Finding the biaxial strain in the (100) plane for a set volume per atom in AlIn2Sb2As (Imm2)

Here, r2SCAN calculations in GPAW locate the biaxial strain in the (100) plane that gives AlIn2Sb2As (Imm2) a volume per atom of 31.564 Å³ to within 0.080 Å³. Only the settings 0, +1.2, +2.4 and +3.6 % are available for this search.

The initial setting is +3.6 %, and the result is 32.093 Å³. So far the result is too high, and stretching a crystal usually gives it more volume. The next run therefore uses +2.4 % and yields 31.544 Å³. The value falls within the tolerance of the target, which ends the search. Between the runs, interpolation gives about +2.44 % for exactly 31.564 Å³.